Target: a Young's modulus of 363.2 GPa, within 10.0 GPa, among 11 crystals of three elements. Each candidate is calculated in turn with PET-OMAD-S in UPET.

Earlier calculations give the following values of formation energy for the candidates.

```
candidate     structure  formation energy (eV/atom)
ScInPd2         Heusler                     −0.8570
AlCuTe2            R-3m                     −0.1434
Tl2PbSe3           C2/m                     −0.3367
Ga2AsP            P-4m2                     −0.3505
ZrHfN2             R-3m                     −1.9679
ZrHfIn             Ima2                     −0.1578
Pb5Te4S          I4/mmm                     −0.3787
CaRh2Ge2         I4/mmm                     −0.8358
MgCuSn     half-Heusler                     −0.1988
In7BAs8            Pmm2                     −0.0714
Ta2WN3              P-6                     −0.9689
```

The choice was guided by earlier results for crystals of three elements: where the formation energy is higher, the Young's modulus is mostly lower.

The first candidate is ScInPd2, with a Young's modulus of 103.0 GPa. Too low. Next comes ZrHfN2, whose formation energy is lower (−1.9679 eV/atom). Result: 360.2 GPa. The target of 363.2 GPa is met by this crystal. The search is complete after two runs.